This section describes a search for the biaxial strain in the (001) plane that brings the mean nearest-neighbour distance of Hg8Te7Se (Pmm2) to 2.7481 Å, with a tolerance of 0.0020 Å. All runs use Stillinger-Weber in LAMMPS. Only the settings -2.4, -1.2, 0, +1.2 and +2.4 % are available for runs.

The initial setting is +2.4 %, for which the calculation gives 2.7734 Å.

So far the result is too high. It is known that stretching a crystal usually moves its atoms apart. The search is therefore moved to 0 %, and 2.7560 Å is obtained.

From a linear estimate based on the last two results, the target is expected near −1.1 %. The closest setting that can be used is −1.2 %, where 2.7478 Å is obtained.

The target is thereby met within the tolerance, so no further runs are made.